## A target shear modulus among crystals that contain rubidium

The task: find one of 9 crystals that contain rubidium whose shear modulus is 9.4 GPa, within 0.8 GPa. We calculate candidates one by one with MACE-MPA-0 in MACE. Earlier calculations give the volume per atom of each candidate. The table lists them.

| candidate | structure | volume per atom (Å³) |
|---|---|---|
| CsRbCl2 | P-3m1 | 39.953 |
| Rb3Sr | Cu3Au type | 81.292 |
| Rb2Y2S3O | Pm | 25.665 |
| RbF | P6_3/mmc | 27.864 |
| RbSn2As3O12 | R-3 | 15.460 |
| RbOs2Se6 | Fd-3m | 27.992 |
| RbInS2 | I4/mcm | 28.912 |
| RbH | rock salt | 26.879 |
| RbNaO2 | Pmmn | 18.371 |

Among crystals that contain rubidium, a larger volume per atom mostly goes with a lower shear modulus, as earlier results show. This guides our next pick. Candidate one is RbF. The calculation gives 5.1 GPa. This is too low. So we pick a crystal with a smaller volume per atom: RbNaO2, with 18.371 Å³. It gives 13.0 GPa. Fit a straight line to the last two results. The target sits at a volume per atom of about 22.697 Å³. Rb2Y2S3O, with 25.665 Å³, is the best match left and yields 23.8 GPa. Here the guide does not hold. Rb2Y2S3O moves away from the target, so the volume per atom is not the whole story. We go on. We need a lower value, so we move to a larger volume per atom. RbH has 26.879 Å³ and gives 9.8 GPa. So this crystal is the one we want. The search ends.